The task is to find a band gap of 4.3 eV, within 0.1 eV, among 13 crystals that contain aluminium. Candidates are calculated one at a time using LDA in VASP. Structures used here come from earlier relaxations with PBE.

The known mean atomic mass of all candidates is listed in the following table.

| candidate | mean atomic mass (u) |
|---|---|
| LiAlIr4O8 (F-43m) | 66 |
| Al3As2P (C222) | 44 |
| Mn3Al3IrSn (P-6m2) | 70 |
| Al2S3 (R-3c) | 30 |
| Al2O3 (C2/m) | 20 |
| AlGa2InO6 (R3) | 38 |
| Al12SbAs9P2 (Pm) | 49 |
| Al2NiCu5 (Pn-3m) | 54 |
| Al2Co (P2/m) | 38 |
| BaZrAl2Se6 (I-42m) | 76 |
| CaAl2GaAs (P3m1) | 48 |
| Al2CuAgSe4 (I-4) | 68 |
| VAlCd4O8 (P2/m) | 47 |

Among crystals that contain aluminium, a higher mean atomic mass has mostly gone with a smaller band gap in earlier results, and the search uses this as a guide.

1. The first candidate is AlGa2InO6, and its band gap comes out as 2.4 eV.
2. Since the value is below the target, we turn to Al2O3, with a lower mean atomic mass of 20 u. It returns 4.3 eV.

That meets the target of 4.3 eV within the tolerance. The search ends here, after two runs.